# Which strain along [0001] under uniaxial stress gives WSe2 (P6_3/mmc) the density we want

So for WSe2 (P6_3/mmc), we're looking for the strain along [0001] under uniaxial stress where the density comes out at 9.803 g/cm³, within 0.020 g/cm³. The runs are PBE+D3(BJ), done in GPAW. We can't pick any setting we like. We can run at -4.5, -3, -1.5 and 0 %, and only there.

The first run is at 0 %, and it gives 9.553 g/cm³.

Right now we are too low. Here is the physics: stretching a crystal usually lowers its density. That points to -1.5 %. The result is 9.680 g/cm³.

A linear estimate from the last two runs says about -3.0 %. Closest available is -3 %. It gives 9.805 g/cm³.

Close enough to 9.803 g/cm³. We can stop.